Finding the pressure that gives Li4BrCl3 (R-3m) a desired density

At which pressure does the density of Li4BrCl3 (R-3m) come to 2.451 g/cm³, within a tolerance of 0.020 g/cm³? To answer this, a series of PBE calculations was run in ABINIT. Calculations are available only at 0, 2, 4 and 8 GPa, so the answer can be given only in terms of these settings.

A first calculation at 4 GPa gives a value of 2.731 g/cm³. The value obtained so far is too high, and since pressure raises the density, the next run was placed at 0 GPa, which gave 2.456 g/cm³. This falls within the tolerance around the target of 2.451 g/cm³, so the search closes after two runs.